Search among crystals with the rutile structure for a given density

Which of 14 crystals with the rutile structure has a density of 7.9 g/cm³ within 0.2 g/cm³? Density is calculated one candidate at a time with PBE in the unnamed code. Known mean atomic mass of each candidate:

\begin{tabular}{lr}
\hline
candidate & mean atomic mass (u) \\
\hline
MoS2 & 53.4 \\
ScCd2 & 89.9 \\
Na2Cd & 52.8 \\
VO2 & 27.6 \\
Ga2H & 46.8 \\
Fe2F & 43.6 \\
As2O & 55.3 \\
Zr2W & 122.1 \\
Pd2Re & 133.0 \\
Pb2Se & 164.5 \\
FeNi2 & 57.7 \\
Pb2Bi & 207.8 \\
Sn2I & 121.4 \\
MgH2 & 8.8 \\
\hline
\end{tabular}

The search is guided by earlier results for crystals with the rutile structure: where the mean atomic mass is higher, the density is mostly higher as well.

1. The first candidate, Fe2F, gives 5.5 g/cm³.
2. Below the target, so a higher mean atomic mass is tried next. ScCd2, at 89.9 u, gives 4.8 g/cm³.
3. Against the rule of thumb, the result for ScCd2 moved away from the target. Mean atomic mass alone does not decide it. Search continues. Since the target is undershot, the next candidate is Pb2Se, whose mean atomic mass is higher at 164.5 u, and it returns 7.5 g/cm³.
4. Since the result falls short, the next pick has a higher mean atomic mass: Pb2Bi at 207.8 u, yielding 7.8 g/cm³.

Close enough to 7.9 g/cm³, so this is the crystal sought.